Goal of this workflow: among 9 crystals of space group P6_3/mmc, find one whose minimum direct gap is within 0.1 eV of 1.8 eV. The candidates are calculated one at a time in the unnamed plane-wave code at the r2SCAN+D3(BJ) level. For reference, the candidates and their formation energies from earlier calculations are:

```
candidate  formation energy (eV/atom)
LiCuS                          -0.848
MoS2                           -1.067
NaTaO2                         -2.490
LiTaO2                         -2.634
InSe                           -0.666
SrO                            -2.947
WSe2                           -0.618
InTe                           -0.450
MgMoN2                         -1.134
```

The search draws on a trend seen in earlier results for crystals of space group P6_3/mmc: a higher formation energy mostly comes with a smaller minimum direct gap.

The first candidate is LiTaO2, and its minimum direct gap comes out at 2.1 eV.

Above target. Going to a higher formation energy, we calculate NaTaO2 (-2.490 eV/atom) and get 2.0 eV.

We need to come down, so we try MgMoN2, whose formation energy of -1.134 eV/atom is higher. The calculation gives 1.8 eV.

This is the crystal we were looking for, and the search ends here.